Task for GeSb2Te3Se (single layer): tune the share of Se replaced by S until the film height hits 10.596 Å, within 0.010 Å. All runs use PBEsol in VASP. The only settings we can calculate are 0, 33.3, 66.7 and 100 %.

We begin with 66.7 %, which yields 10.528 Å.

Below target, direction unknown. Second run at 100 %: 10.459 Å.

From the last two runs a straight line gives roughly 34 %. We take 33.3 % as the nearest setting. Result: 10.594 Å.

The result falls within the tolerance, and the search ends.